The question here is which strain along [010] under uniaxial stress brings the volume per atom of Si3Ge13 (Cm) to 22.11 Å³ within 0.01 Å³, and we address it with PET-OMAD-S in UPET. Because the runs could be performed only at -1.5, -1, -0.5 and 0 %, the search for the wanted value is restricted to these settings.

At 0 %, the initial run gives 22.17 Å³. The value so far was too high. Because stretching a crystal usually gives it more volume, the next run used −0.5 %, which gave 22.11 Å³. The value is therefore acceptable, and the search concludes after two runs in total.